### Films with (010) faces that contain nitrogen and their ionisation energies: finding a match

We're looking among 10 films with (010) faces that contain nitrogen for one with an ionisation energy of 3.13 eV, give or take 0.10 eV. Each candidate is calculated with PBEsol in GPAW 26.7.0, one after the other.

The table below lists the mean nearest-neighbour distance for every candidate, taken from earlier calculations.

| candidate | crystal structure | film | mean nearest-neighbour distance (Å) |
|---|---|---|---|
| Y4InN5(010) | Immm | 4.8 Å | 2.27 |
| YScN2(010) | C2/m | 5.0 Å | 2.15 |
| RbC2N3(010) | Pbcm | 9.8 Å | 1.48 |
| ScAlN2(010) | C2/m | 4.5 Å | 1.99 |
| KCSN(010) | Pbcm | 13.1 Å | 1.71 |
| TaNO(010) | P2_1/c | 7.5 Å | 1.97 |
| SiGeN2O(010) | Cc | 11.3 Å | 1.70 |
| YIn2N3(010) | Immm | 4.8 Å | 2.31 |
| AlB2N3(010) | Cc | 8.0 Å | 1.51 |
| Ge2N2O(010) | Cmc2_1 | 5.8 Å | 1.78 |

For films with (010) faces that contain nitrogen, the mean nearest-neighbour distance and the ionisation energy have mostly moved in opposite directions in earlier results: a larger mean nearest-neighbour distance, a lower ionisation energy. That tells us where to look next.

So we try RbC2N3(010) first, and the ionisation energy is 6.21 eV.

The result is above the target, so we pick a crystal with a larger mean nearest-neighbour distance, namely YScN2(010) at 2.15 Å, and get 3.12 eV.

That is within the tolerance, so this crystal is the one we were looking for, found after two runs.